The volume per atom of SnSiO4 (C2) should come to 18.1 Å³, give or take 0.1 Å³. We vary the biaxial strain in the (001) plane and compute the volume per atom with MACE-MPA-0 in MACE. The search is limited to -3, -2, -1 and 0 %. Runs at other settings are not possible.

A first calculation at 0 % returns 18.8 Å³. The current value is too high, and stretching a crystal usually gives it more volume. We therefore try −1 % and get 18.4 Å³. The linear estimate is about −1.7 %. We use −2 %, the nearest setting, and obtain 18.1 Å³. That matches 18.1 Å³ within the tolerance, and the search is done.